We want to know at which strain along [0001] under uniaxial stress the volume per atom of MgZnSe2 (P3m1) reaches 25.47 Å³, within 0.01 Å³. We answer this with SevenNet-l3i5 calculations in SevenNet. Runs are available at 0, +0.75, +1.5 and +2.25 % and at no other settings.

At 0 %, the starting point, the calculation yields 25.44 Å³. The value obtained so far is too low. Since stretching a crystal usually gives it more volume, the next run uses +1.5 %, which gives 25.59 Å³. We next run at +0.75 %, which lies between 0 % and +1.5 %, since the target falls between their results. The outcome is 25.51 Å³. The target of 25.47 Å³ is bracketed by the results of the adjacent settings 0 % and +0.75 %, and neither result lies within the tolerance. This ends the search without a match. The best available is 0 %, with 25.44 Å³, while a straight line between the two results gives about +0.32 % as the setting that would reach the target.